**Adjustment of strain along [001] under uniaxial stress to set the band gap of Al2GaInN4 (Cm)**

This section determines, by PBE calculations in VASP, the strain along [001] under uniaxial stress that brings the band gap of Al2GaInN4 (Cm) to 1.288 eV within 0.010 eV. Runs can be performed at 0, +1.5, +3 and +4.5 %, and at no other setting.

Run 1: at 0 %, result 1.562 eV.

An extreme setting was used first and gave a value above the target. The search is thus confined to the settings on the opposite side, of which +3 % is taken next. It yields 1.391 eV.

The linear estimate based on the last two runs is +4.8 %. At +4.5 %, the nearest setting available, the result is 1.295 eV.

With this result the target of 1.288 eV is reached within the tolerance, and the search stops.